Target: a strain normal to the plane of −2.68 % for NdMg (P4/mmm), within 0.30 %. Setting to vary: biaxial strain in the (001) plane. Each value is calculated with PET-OMat-S in UPET 0.3.1. The setting is limited to a fixed set. It can take -2, -1, +1 and +2 %, and nothing in between.

We start at +1 %. The result is −1.35 %. So far the value is too high. Physics helps here: a crystal that is stretched in a plane usually gets thinner across it. The next run therefore uses +2 % and gives −2.56 %. This meets the target of −2.68 %. The search took two runs.